Problem: which of 10 crystals of space group F-43m that contain oxygen has a formation energy of -2.8100 eV/atom, within 0.0400 eV/atom? We calculate the formation energy one candidate at a time, with SCAN in VASP. For each candidate, the mean nearest-neighbour distance is known from earlier work. We list them here.

```
candidate,mean nearest-neighbour distance (Å)
SrNiWPbO6,2.10
BeWO4,1.64
HfSiO4,1.67
SnSiO4,1.66
LaTiAlSnO6,2.06
LaTiAlGeO6,2.04
Mg4SiSnO8,1.86
BaSrZrHfO6,2.24
BaSrHfGeO6,2.11
BaSrTiNbO6,2.17
```

Among crystals of space group F-43m that contain oxygen, a larger mean nearest-neighbour distance mostly goes with a lower formation energy. This is known from earlier results. It helps us choose the next candidate. The first candidate is BeWO4. Its formation energy comes out as -2.5023 eV/atom. The result exceeds the target. The next candidate should have a larger mean nearest-neighbour distance. We take Mg4SiSnO8, whose mean nearest-neighbour distance is 1.86 Å, and obtain -2.7960 eV/atom. The value matches the target within the tolerance. This crystal is the one sought, found after two runs.